**Adjustment of pressure to set the density of La2LuAl3O9 (Cmmm)**

Question: at which pressure does the density of La2LuAl3O9 (Cmmm) reach 7.21 g/cm³, within 0.01 g/cm³? The answer is obtained from r2SCAN calculations in VASP. Calculations are available only at 0, 1.5, 3 and 6 GPa.

Run 1: 0 GPa, result 7.16 g/cm³.

The result is too low. The next setting, 3 GPa, was taken on the side indicated by the fact that pressure raises the density. It gave 7.25 g/cm³.

A straight line through the last two results puts the target near 1.7 GPa. At 1.5 GPa, the nearest setting available, the value is 7.21 g/cm³.

The deviation from the target 7.21 g/cm³ is within the tolerance, so the search stops here.

The table below gives every run in chronological order.

| pressure (GPa) | density (g/cm³) |
|---|---|
| 0 | 7.16 |
| 3 | 7.25 |
| 1.5 | 7.21 |